## Finding the share of As replaced by Sb at which BAs (zinc blende) reaches a target shear modulus

We seek the share of As replaced by Sb at which the shear modulus of BAs (zinc blende) reaches 106.4 GPa within 2.0 GPa, using calculations with PET-OMAD-S in UPET. Calculations are available only at 0, 33.3, 66.7, 83.3 and 100 %.

Starting at 33.3 %, the result is 90.1 GPa.

This falls short of the target, and a single point does not show which way to move. A run at 66.7 % gives 76.1 GPa.

Wrong direction, so we turn to 0 %, on the other side, which gives 107.5 GPa.

This lies within tolerance, so the search stops after three runs.

Interpolation between the runs places exactly 106.4 GPa at about 2.1 %.